For TiNb3C2N2 (P3m1), we search for the biaxial strain in the (0001) plane that brings the density to 7.031 g/cm³ within 0.009 g/cm³. Each run is an r2SCAN calculation in VASP. Only the settings -0.5, 0, +0.5 and +1 % can be computed, and the search is restricted to these values.

The search begins at 0 %, with a result of 7.155 g/cm³.

The result so far is too high, and stretching a crystal usually lowers its density. On that basis the search continues with +1 %, which returns 7.034 g/cm³. With this result inside the tolerance, the search is complete. It took two runs in total.